At what pressure does ZrVSe2S2 (P-3m1) reach a mean nearest-neighbour distance of 2.5152 Å, within 0.0009 Å? To find out, I run calculations with rev-vdW-DF2 in VASP 6.6.1. The setup allows runs at 0, 1, 2 and 3 GPa, with no settings in between or beyond these.

The first run, at 0 GPa, gives 2.5344 Å.

So far the result is too high. It is known that pressure usually brings the atoms closer together. That points to 2 GPa as the next setting, and it gives 2.5217 Å.

Linearly, the last two runs point to about 3.0 GPa. The run at 3 GPa, as close as the settings allow, gives 2.5158 Å.

With this result inside the tolerance, the search is complete after three runs.

The table below lists all runs described above, in the order in which they were made.

| pressure (GPa) | mean nearest-neighbour distance (Å) |
|---|---|
| 0 | 2.5344 |
| 2 | 2.5217 |
| 3 | 2.5158 |